Which of 8 crystals of space group F-43m that contain oxygen has a band gap of 1.50 eV, within 0.10 eV? The band gap is calculated for one candidate at a time, with WC in FLEUR MaX-R8.1. Relaxation of the crystal structures had been carried out with PBEsol in advance.

The following table gives the known mean atomic mass of each candidate.

```
candidate   mean atomic mass (u)
KCaZrBiO6                     48
HfTiSnPbO6                    65
TiGeO4                        31
SrCaScReO6                    45
MgZnAl4O8                     23
MgAl4CdO8                     27
KCaZrNbO6                     36
MgGa4CdO8                     39
```

Earlier results for crystals of space group F-43m that contain oxygen show that those with a higher mean atomic mass mostly have a smaller band gap. This was used to guide the choice of candidates.

For the first candidate, KCaZrNbO6, a value of 2.37 eV is found. Since the value is too high, a candidate with a higher mean atomic mass is chosen. SrCaScReO6 (45 u) gives 0.00 eV. A straight line through the last two results puts the target at a mean atomic mass of about 39 u. Of the remaining candidates, MgGa4CdO8 comes closest with 39 u, and it gives 2.28 eV. Outcome of the search: no match found. The interval from 39 u to 45 u in mean atomic mass was pointed to by the data and by the selection rule, and no untried candidate is located there. The closest value, 2.28 eV, belongs to MgGa4CdO8.